# Selection of a crystal with a chosen minimum direct gap from crystals that contain silicon

The search concerns 12 crystals that contain silicon. The aim is to find one with a minimum direct gap of 3.54 eV ± 0.20 eV, calculating the candidates one at a time with PBE in VASP 6.6.1. Earlier calculations provide the following mean nearest-neighbour distance for the candidates.

| candidate | mean nearest-neighbour distance (Å) |
|---|---|
| MgSiO3 (R-3) | 1.829 |
| Si4GeSnN8 (R3m) | 1.882 |
| SiO2 (C2) | 1.627 |
| Si3Sn (R3m) | 2.430 |
| Sc2SiSnO7 (Cm) | 1.836 |
| La3Si2N3O4 (I-4m2) | 2.105 |
| MgSiN2 (P3m1) | 1.793 |
| SiGeSn2O8 (C2/m) | 1.879 |
| ZrSiGe2O8 (P-1) | 1.867 |
| MgZn3Si2Sn2N8 (C2) | 1.885 |
| Si7PbC8 (P3m1) | 1.909 |
| TiSiO4 (F222) | 1.694 |

Earlier results for crystals that contain silicon show that those with a larger mean nearest-neighbour distance mostly have a smaller minimum direct gap. This guides the choice.

The search starts with SiO2, which gives 5.64 eV. The value lies above the target. Next comes SiGeSn2O8, which has a larger mean nearest-neighbour distance, namely 1.879 Å, and gives 1.11 eV. A straight line through the last two results puts the target at a mean nearest-neighbour distance of about 1.744 Å. Of the remaining candidates, MgSiN2 is nearest, with 1.793 Å. It gives 1.46 eV. The value lies below the target. Next comes TiSiO4, which has a smaller mean nearest-neighbour distance, namely 1.694 Å, and gives 3.66 eV. The target was 3.54 eV. This crystal meets it within the tolerance, so the search stops here.